The formation energy of crystals that contain tantalum: a search for a target value

The task is to find a crystal with a formation energy of -0.283 eV/atom among 11 crystals that contain tantalum. A result within 0.020 eV/atom counts. We run PET-OMat-S in UPET, one candidate at a time. Earlier calculations give the mean nearest-neighbour distance of each candidate. They are listed below.

```
candidate    structure  mean nearest-neighbour distance (Å)
Ta2WC3           P-3m1                                2.216
TaNi6Si3Ge3      P-6m2                                2.432
TaMo2CN2            Cm                                2.188
Ta2InMo        Heusler                                2.871
TaNbN2            Pmma                                2.219
TiTa4Mo5        P4/mmm                                2.784
Ta3NbC2           P3m1                                2.194
TaCrN2              Cm                                2.076
TaW4              C2/m                                2.754
Ta3VC4            C2/m                                2.181
Ta4V6SiGe        P-3m1                                2.599
```

We can use a trend seen in crystals that contain tantalum. Those with a larger mean nearest-neighbour distance mostly have a higher formation energy. We begin with TaMo2CN2. Its calculated formation energy is -0.591 eV/atom. To bring the value up, the next candidate has a larger mean nearest-neighbour distance: TaNi6Si3Ge3 (2.432 Å). The result is -0.316 eV/atom. With the result below the target, the search moved to Ta4V6SiGe, whose mean nearest-neighbour distance is larger at 2.599 Å, and obtained -0.293 eV/atom. This crystal is the one we were looking for.